Adjustment of share of Nb replaced by Ta toward a set volume per atom for Nb (bcc)

This search sought the share of Nb replaced by Ta giving Nb (bcc) a volume per atom of 18.050 Å³, within 0.010 Å³. All runs used PBE with GPAW. Runs were possible only at 0, 25, 50, 75 and 100 %.

At 75 %, the first run gave 18.238 Å³. One run above the target left the direction open, so the next was made at 50 %. It gave 18.173 Å³. A linear estimate from the last two runs put the target near 3 %. The run at 0 %, the closest setting available, gave 18.049 Å³. That met the target of 18.050 Å³ within the tolerance, which closed the search.